Using the unnamed code with PBEsol, we searched for the shear strain between [001] and [110] that brought the band gap of ZnBeGeSnP4 (I-4) to 0.89 eV, within a tolerance of 0.01 eV. Only the settings 0, +0.75, +1.5 and +2.25 % were available for the calculations.

The search began at +1.5 %, which gave 0.93 eV. The first value was too high. To find the direction of change, a run at 0 % was added, yielding 0.99 eV. Drawing a straight line through the last two points gave an estimate of about +2.50 %. The nearest available setting was +2.25 %, which gave 0.89 eV. The target of 0.89 eV was thus met within the tolerance, and no further runs were made.

For reference, the complete set of runs is tabulated below in the order of execution.

```
strain (%)  band gap (eV)
1.5                  0.93
0                    0.99
2.25                 0.89
```